The share of Se replaced by S is sought at which the mean nearest-neighbour distance of Ga2TeSe (single layer) comes to 2.448 Å (tolerance 0.002 Å). Method: PET-OMAD-S+D3(BJ) in UPET 0.3.1. The search is restricted to the settings 0, 33.3, 66.7 and 100 %.

The first run, at 0 %, gives 2.482 Å. With the extreme setting the value is too high, which leaves settings on one side only. 33.3 % comes next and gives 2.463 Å. The last two runs, joined by a straight line, point to about 60 %. At 66.7 %, the closest available, the result is 2.456 Å. Still short of the target, so the next run goes further, to 100 %, and gives 2.449 Å. This is within the tolerance of the target, so the search ends.